Search over biaxial strain in the (010) plane for a target volume per atom of Co3Si2Ge (Cmmm)

Goal: a volume per atom of 10.924 Å³ (tolerance 0.010 Å³) for Co3Si2Ge (Cmmm), by adjusting the biaxial strain in the (010) plane. Method: PBEsol in GPAW 26.7.0. The available settings are limited to -2, -1, 0, +1 and +2 %, and I have no runs at any other value.

At 0 %, the first result was 11.043 Å³.

So far the result is too high. It is known that stretching a crystal usually gives it more volume. On that basis I continued with -2 %, which gave 10.892 Å³.

I chose -1 %, which lies between -2 % and 0 %, because the target falls between their results. It gave 10.962 Å³.

This search stops without a setting that meets the tolerance. The target of 10.924 Å³ falls between the results of the adjacent settings -2 % and -1 %, and neither is close enough. The best available is -2 %, which gave 10.892 Å³. A linear estimate between them places the target at about -1.5 %.